Finding the pressure at which PHF2 (P2_12_12_1) has the desired lattice parameter b

This search concerns PHF2 (P2_12_12_1): which pressure brings its lattice parameter b to 5.78 Å, within 0.03 Å? Each run is a calculation with PET-OMat-S+D3(BJ) in UPET. Runs can be carried out at the following settings only: 0, 1.5, 3 and 6 GPa.

At 3 GPa, the first calculation yields 5.95 Å. As pressure usually shortens the lattice parameters, and the present result is too high, the setting 6 GPa lies on the appropriate side. Its run gives 5.78 Å. The target is 5.78 Å, and this result falls within the tolerance. The search ends after two runs.